Which of 14 crystals of three elements has an effective hole mass of 0.68 mₑ, give or take 0.05 mₑ? To answer this, we calculate the effective hole mass of one candidate after another, using PW91 in FLEUR MaX-R8.1. The structures entering these calculations come from an earlier relaxation with PBE.

The following table shows the minimum direct gap for each candidate, as obtained in earlier calculations.

```
candidate         structure  minimum direct gap (eV)
TiSiC2                  R3m                     1.38
CaPbS2               P4/mmm                     0.77
YGa2N3                P-3m1                     1.38
Cd2TeS                P-4m2                     0.42
GaBP2                   R3m                     0.79
Sr2TiO4              I4/mmm                     2.15
Sc5In2N7               R-3m                     1.52
Sc5Al2N7               R-3m                     1.31
CsPbI3     cubic perovskite                     1.49
Sc5Ga2N7               R-3m                     1.38
ScNbO4                P-4m2                     2.15
Li4AsH               I4_1/a                     1.43
YGaO3                  R-3c                     3.72
Li4PH                I4_1/a                     1.69
```

We can guide the search with a trend seen in earlier results for crystals of three elements: where the minimum direct gap is larger, the effective hole mass is mostly larger as well. The calculation for Cd2TeS, our first candidate, yields 0.15 mₑ. The result lies below the target. Following the rule of thumb, we pick a crystal whose minimum direct gap is larger, namely Sc5Al2N7 (1.31 eV), and obtain 0.42 mₑ. Because the value is below the target, we look for a larger minimum direct gap and take Li4PH (1.69 eV). Its result is 1.30 mₑ. A straight line through the last two results puts the target at a minimum direct gap of about 1.42 eV. Nearest remaining: Li4AsH (1.43 eV), which gives 0.95 mₑ. The result lies above the target. Following the rule of thumb, we pick a crystal whose minimum direct gap is smaller, namely YGa2N3 (1.38 eV), and obtain 0.69 mₑ. This crystal is therefore the one we were looking for, and the search ends here.